I looked for the strain along [100] under uniaxial stress at which FeNi (P4/mmm) has a density of 8.77 g/cm³, within 0.01 g/cm³. The runs used PBEsol in GPAW. The calculations can only be done at -0.75, 0, +0.75 and +1.5 %, so those are the values to pick from.

First I tried 0 %. The result was 8.74 g/cm³.
So far the value is too low. Since stretching a crystal usually lowers its density, the next setting should be -0.75 %. It gives 8.78 g/cm³.
This lies within the tolerance of the target. The search took two runs.